# A search among crystals of two elements for a given maximum zone-centre phonon frequency without LO shift

The task is to find, among 11 crystals of two elements, a crystal with a maximum zone-centre phonon frequency without LO shift of 226 cm⁻¹, within 8 cm⁻¹. Candidates are calculated one at a time with PET-OMat-S in UPET. Earlier calculations give the following values of mean nearest-neighbour distance for the candidates.

| candidate | structure | mean nearest-neighbour distance (Å) |
|---|---|---|
| Al3Ru2 | P-3m1 | 2.5153 |
| OsSi | CsCl type | 2.5633 |
| MnCo2 | CdI2 type | 2.4226 |
| Pt5B | I4/mmm | 2.2812 |
| NiAu3 | Cu3Au type | 2.8378 |
| Ac3Si | P6_3/mmc | 3.4481 |
| Ga2In3 | I4/mmm | 3.0841 |
| CoRu | P4/nmm | 2.5249 |
| Pd2Ir | Cmmm | 2.7191 |
| Ti2Ta | cubic Laves | 2.7935 |
| ErSc | WC type | 3.3431 |

The choice of candidates follows a trend seen in earlier results for crystals of two elements, where a larger mean nearest-neighbour distance mostly goes with a lower maximum zone-centre phonon frequency without LO shift.

The calculation for Pd2Ir, chosen first, gives a maximum zone-centre phonon frequency without LO shift of 212 cm⁻¹. This is below the target, so the next candidate has a smaller mean nearest-neighbour distance: OsSi, with a mean nearest-neighbour distance of 2.5633 Å. It gives 222 cm⁻¹. At 222 cm⁻¹, the result for OsSi meets the target. In total, two runs were made.